Problem: 14 crystals of space group P-3m1 are candidates for a shear modulus of 142 GPa, within 5 GPa. We calculate them one by one with PET-OMAD-S in UPET 0.3.1. From earlier calculations, the candidates have the following values of volume per atom.

| candidate | volume per atom (Å³) |
|---|---|
| Be2AlRh3 | 11.4 |
| Na2HgCl3 | 23.6 |
| V2C | 10.6 |
| ZrTaC2 | 11.7 |
| CaZn2As2 | 20.4 |
| Ge3SnSb4 | 24.9 |
| Na2PdC2 | 18.0 |
| ZrW2N3 | 10.5 |
| AlIn2N3 | 11.1 |
| AlIn2Ni3 | 13.9 |
| Cd2SnS3 | 21.0 |
| YAlInN3 | 11.7 |
| Y3In2Ag | 24.8 |
| HfTiVN3 | 9.7 |

Use the trend found earlier for crystals of space group P-3m1: a larger volume per atom mostly means a lower shear modulus.

First, AlIn2N3. Its shear modulus comes out as 115 GPa.

The result is below the target, so we move to a smaller volume per atom and take HfTiVN3, at 9.7 Å³. Result: 143 GPa.

This is the one looked for. It agrees with 142 GPa within the tolerance.